Finding the biaxial strain in the (0001) plane at which Al2GaAs3 (P3m1) reaches a target maximum zone-centre phonon frequency without LO shift

To find the biaxial strain in the (0001) plane at which the maximum zone-centre phonon frequency without LO shift of Al2GaAs3 (P3m1) is 380 cm⁻¹, within 1 cm⁻¹, I ran a series of calculations with PBEsol in GPAW. I should add that I can only run the calculations at -2.4, -1.2, 0, +1.2 and +2.4 % and at nothing in between.

At +1.2 %, the first calculation came out at 365 cm⁻¹.

This was below the target, but with only one run I could not tell which direction to take, so I tried +2.4 % next and got 361 cm⁻¹.

Drawing a straight line through the last two results puts the target at roughly −3.3 %. The closest setting I could use was −2.4 %, and there the result was 380 cm⁻¹.

Since this lies within the tolerance, the search was complete after three runs.

To keep things in one place, I have collected all of those runs below, in the order they were made.

```
strain (%),"max. phonon at Γ, no LO shift (cm⁻¹)"
1.2,365
2.4,361
-2.4,380
```